At which biaxial strain in the (110) plane does the in-plane stress of MgZrOs2C4 (P4mm) reach 2.3 GPa, within 0.6 GPa? Calculations with PBE in VASP answer this. For this question the available settings are -2, -1, +1 and +2 %. No other values can be computed.

The first run, at +2 %, gives 5.1 GPa.

Here the value is too high, and more stretching needs more tensile stress. This points to +1 % as the next setting, which yields 2.7 GPa. This is within the tolerance of the target, so the search ends after two runs.